**Search for a target surface energy among films with (10-10) faces**

Which of 12 films with (10-10) faces has a surface energy of 1.69 J/m², within 0.09 J/m²? To answer this, the surface energy is calculated for one candidate at a time with PET-OMAD-S in UPET. Values of the mean nearest-neighbour distance, taken from earlier calculations, are shown for every candidate in the table.

| candidate | crystal structure | film | mean nearest-neighbour distance (Å) |
|---|---|---|---|
| Al(10-10) | P6_3/mmc | 9.9 Å | 2.818 |
| Mg2Sc(10-10) | P6_3/mmc | 11.1 Å | 3.137 |
| GaN(10-10) | wurtzite | 8.3 Å | 1.876 |
| Nb2CN(10-10) | R-3m | 4.5 Å | 2.031 |
| TiN(10-10) | NiAs type | 10.1 Å | 2.054 |
| ZrHfC2(10-10) | R-3m | 5.7 Å | 2.133 |
| Hf2TiN3(10-10) | P-3m1 | 8.2 Å | 2.071 |
| Ga2InP3(10-10) | P6_3mc | 6.8 Å | 2.351 |
| ScCuSi(10-10) | P-62m | 21.9 Å | 2.535 |
| LiAg(10-10) | R-3m | 5.1 Å | 2.686 |
| Nb2C(10-10) | CdI2 type | 21.7 Å | 2.164 |
| ZrAl2(10-10) | P6_3/mmc | 4.6 Å | 2.713 |

Earlier results for films with (10-10) faces show that those with a larger mean nearest-neighbour distance mostly have a lower surface energy, and this guides the choice.

1. As a starting point, Ga2InP3(10-10) is calculated, giving a surface energy of 0.65 J/m².
2. A smaller mean nearest-neighbour distance is needed after this low result, and GaN(10-10), at 1.876 Å, is calculated next, giving 1.69 J/m².

That crystal meets the target of 1.69 J/m², and the search stops here.